The question was at which biaxial strain in the (0001) plane NaRhO2 (R-3m) would have a band gap of 1.31 eV, to within 0.01 eV. Calculations with PBE in ABINIT 10.8.3 were used to answer it. Before these calculations, all structures had been relaxed with PBEsol. For this question, the available settings were -3, -1.5, 0, +1.5 and +3 %, and each run used one of these values.

A first run was made at 0 %. It gave 1.28 eV.

The value was below the target. Since one run could not show the direction, a second run was made at -1.5 %, which gave 1.35 eV. Although the target of 1.31 eV fell between the results of -1.5 % and 0 %, neither of these neighbouring settings came within the tolerance, so the search found no setting. The nearest result was 1.28 eV, obtained with 0 %. Linear interpolation placed the target at roughly -0.6 %.